Our question concerns CuCrO2 (R-3m): what pressure brings its width of the top valence band to 1.72 eV, give or take 0.01 eV? To find out, we run PBE calculations in the unnamed plane-wave code. You are limited to the settings -2, 0, 1.5 and 3 GPa, and no runs can be made at values in between.

As a starting point we take -2 GPa, and the result is 1.64 eV. Run one took an extreme setting and fell short. Settings on one side are all that is left. Trying 0 GPa gives 1.69 eV. A straight line through the last two runs reaches the target at about 1.2 GPa. The nearest available setting is 1.5 GPa, and it gives 1.72 eV. This meets the target of 1.72 eV within the tolerance, and the search is complete.